To find the shear strain between [11-20] and [1-100] that brings the mean nearest-neighbour distance of YScInN3 (P3m1) to 2.3034 Å (tolerance 0.0010 Å), we ran a series of r2SCAN calculations in VASP. Within this study, runs can be made at 0, +1.5, +3 and +4.5 % and at no other setting.

We started at 0 %, which gives 2.3227 Å.

+1.5 % was tried next, because the first run, made at the end of the range of settings, gave a value that was too high and left candidates on one side only. It gave 2.3128 Å.

At +3 %, the setting closest to the linear estimate of +2.9 %, the result is 2.3031 Å.

No further settings were tried, as this value falls within the tolerance. The search thus required three runs.